## A crystal with a chosen mean nearest-neighbour distance from among crystals of four elements

Which of 9 crystals of four elements has a mean nearest-neighbour distance of 1.9559 Å, within 0.0300 Å? Calculations with PET-OMat-S in UPET 0.3.1 answer this, one candidate at a time.

Each candidate's mean atomic mass is known beforehand, as the following table shows.

\begin{tabular}{lr}
\hline
candidate & mean atomic mass (u) \\
\hline
BaLa3P3S (P-6m2) & 84.9 \\
Zn6WTeN8 (Pm) & 51.0 \\
LiMgAuPd (F-43m) & 83.7 \\
BaLi2Ta2O7 (I4/mmm) & 52.1 \\
KMoAsCl2 (P-6m2) & 56.2 \\
Hf2Si3Sn2C3 (R3m) & 71.5 \\
ZrNbCN (P4/mmm) & 52.5 \\
LiMnRhO4 (Imma) & 32.7 \\
Li2Zn4NiPt (R-3m) & 66.1 \\
\hline
\end{tabular}

Earlier results for crystals of four elements show that those with a higher mean atomic mass mostly have a larger mean nearest-neighbour distance as well, and this guides the choice among the candidates.

Taking Li2Zn4NiPt as the first candidate, we obtain a mean nearest-neighbour distance of 2.5443 Å.

This is too high, so a crystal with a lower mean atomic mass comes next: LiMnRhO4, whose mean atomic mass is 32.7 u. It gives 1.9744 Å.

The value lies within the tolerance, so this is the crystal the search was meant to find.